The task is to identify which of 11 crystals of space group Fm-3m has an effective electron mass within 0.07 mₑ of 0.58 mₑ, calculating the effective electron mass with PBE in SIESTA for one candidate at a time. The geometries come from a prior relaxation with PBEsol.

The table below lists the band gap of every candidate, taken from earlier calculations.

```
candidate	band gap (eV)
Sr2ZrPbO6	2.57
Mg2HfTiO6	1.19
Sr2CdWO6	3.02
BaSrTi2O6	1.81
LaNbSn2O6	1.27
Rb2KCrF6	2.54
Ba2TiPbO6	1.42
SrCaSn2O6	1.40
La2ScAlO6	3.22
Ca2LaNbO6	2.97
BaSrZr2O6	3.20
```

Earlier results for crystals of space group Fm-3m show that those with a larger band gap mostly have a larger effective electron mass. This guides the choice of candidates.

Candidate 1, Ba2TiPbO6, yields 0.37 mₑ.

To bring the value up, BaSrTi2O6 is chosen for its larger band gap of 1.81 eV. It yields 0.55 mₑ.

This crystal meets the target of 0.58 mₑ, and the search stops here.